**Finding the biaxial strain in the (010) plane that gives Al3In3As2P4 (Cm) the wanted band gap**

This search concerns Al3In3As2P4 (Cm). We want the biaxial strain in the (010) plane at which its band gap is 1.063 eV, within 0.020 eV. All runs use PBEsol in VASP. Only the settings -0.8, 0, +0.8 and +1.6 % can be used for the runs.

We start at 0 %. The result is 1.336 eV.

This is too high. One run does not show which way to go. So we make a second run at −0.8 %. It gives 1.401 eV.

Wrong direction. We go to the other side, to +0.8 %, and get 1.214 eV.

A straight line through the last two points crosses the target near +2.09 %. The closest setting we can run is +1.6 %. It gives 1.077 eV.

The result at +1.6 % is 1.077 eV. This is close enough to 1.063 eV, so we stop here.